# The minimum direct gap of films that contain aluminium and the search for a target value

I wanted to find out which of 11 films that contain aluminium had a minimum direct gap of 2.9 eV, within 0.1 eV. The candidates were calculated one at a time with PBE in Quantum ESPRESSO. From earlier calculations, the mean nearest-neighbour distance of every candidate was already known. These values are listed below.

```
candidate        crystal structure                     film  mean nearest-neighbour distance (Å)
GaAlN2(100)                 Pmn2_1                    7.9 Å                               1.8681
AlAs(110)                        –  12 Å, As at the surface                               2.4643
YSc2AlN4(11-20)                R3m                    4.8 Å                               2.0083
AlInP2(11-20)                    –    8 Å, P at the surface                               2.4040
AlIn4P5(11-20)                 R3m                    4.1 Å                               2.4538
LiAlO2(001)               P4_12_12                    9.4 Å                               1.7760
YAlO3(11-20)                     –   11 Å, O at the surface                               1.9513
Al2InP3(11-20)                P3m1                    8.0 Å                               2.3824
AlN(110)               zinc blende                   10.9 Å                               1.8662
Al2InP2N(010)                    –   12 Å, N at the surface                               2.2332
InAlN2(010)                 Pmc2_1                   11.6 Å                               1.9542
```

For films that contain aluminium, earlier results had shown that a larger mean nearest-neighbour distance mostly went with a smaller minimum direct gap. The next candidate was chosen with this in mind.

1. I started with YSc2AlN4(11-20), which gave 1.2 eV.
2. Because the result was too low, the search turned to a smaller mean nearest-neighbour distance. AlN(110), with a mean nearest-neighbour distance of 1.8662 Å, gave 2.7 eV.
3. Since the result was below the target, I moved to a smaller mean nearest-neighbour distance and took LiAlO2(001) (1.7760 Å). This gave 3.8 eV.

The search was stopped because no untried candidate had a mean nearest-neighbour distance between 1.7760 Å and 1.8662 Å, which was the range where the results and the search rule placed the wanted crystal. The nearest value found was 2.7 eV, for AlN(110).